Among 13 crystals of three elements, one with a maximum atomic spin moment of 2.512 μB, within 0.100 μB, is sought. The maximum atomic spin moment is calculated for one candidate at a time at the PBE level with VASP. Below, the candidates are given with the mean nearest-neighbour distance known from earlier calculations.

| candidate | structure | mean nearest-neighbour distance (Å) |
|---|---|---|
| MnZn2Te3 | Imm2 | 2.6882 |
| Fe2CoPt | P2/m | 2.6178 |
| Ta3VSe10 | Pmm2 | 2.4609 |
| MnMoN | Imma | 1.9882 |
| CoNi2Cu2 | R3m | 2.4861 |
| CoNiPt2 | Pmmm | 2.6518 |
| NaSmS2 | P4/mmm | 2.7921 |
| MgTi2O4 | I4/mmm | 1.8292 |
| CeRh2As2 | P4/nmm | 2.6131 |
| TmFe2Si2 | I4/mmm | 2.4320 |
| V4AlSe8 | F-43m | 2.4298 |
| CrSe2O6 | P2_1/c | 1.7624 |
| Fe2Co2Ni3 | I4mm | 2.4891 |

In previous results for crystals of three elements, the mean nearest-neighbour distance and the maximum atomic spin moment tend to rise together, so a larger mean nearest-neighbour distance is taken to indicate a larger maximum atomic spin moment when candidates are selected.

Calculation of the first candidate, TmFe2Si2, gives 1.451 μB. As the result is too low, MnZn2Te3 is calculated next, its mean nearest-neighbour distance of 2.6882 Å being larger. It yields 4.233 μB. Linear estimation based on the last two results indicates a mean nearest-neighbour distance of roughly 2.5297 Å. The candidate nearest to this, Fe2Co2Ni3 at 2.4891 Å, results in 2.554 μB. With this value, the target of 2.512 μB is reached, and this crystal was taken as the answer after three runs.